## MgZn2CdO4 (R3m): which biaxial strain in the (11-20) plane gave the mean nearest-neighbour distance we were after

What we set out to find was the biaxial strain in the (11-20) plane that brought the mean nearest-neighbour distance of MgZn2CdO4 (R3m) to 2.0027 Å within 0.0010 Å, using r2SCAN calculations in VASP. Only the settings 0, +1, +2 and +3 % are admissible for the calculations.

At 0 %, the starting point, the calculation gave 1.9863 Å.

Since stretching a crystal usually moves its atoms apart, and our value was too low, we went to +2 % next. It came out at 2.0030 Å. So we had hit the target within the tolerance and stopped.